At what share of Sn replaced by Pb does the mean nearest-neighbour distance of Sn2SeS (single layer) reach 2.64 Å, to within 0.01 Å? We answer this with calculations using LDA in VASP. In this exercise the calculations can be carried out only at the settings 0, 25, 50 and 75 %, so the answer must be chosen from among these values.

The first run, at 50 %, gives 2.66 Å. We are above the target and do not yet know the direction to move in, so we calculate at 75 % as well and get 2.69 Å. Drawing a straight line through the last two results, we expect the target near 33 %. We therefore run at 25 %, the closest setting available, and obtain 2.64 Å. This is within the tolerance of the target, so the search ends here.

For reference, every run from this exercise is collected in the following table in the order it was carried out.

```
share replaced (%)  mean nearest-neighbour distance (Å)
50                                                 2.66
75                                                 2.69
25                                                 2.64
```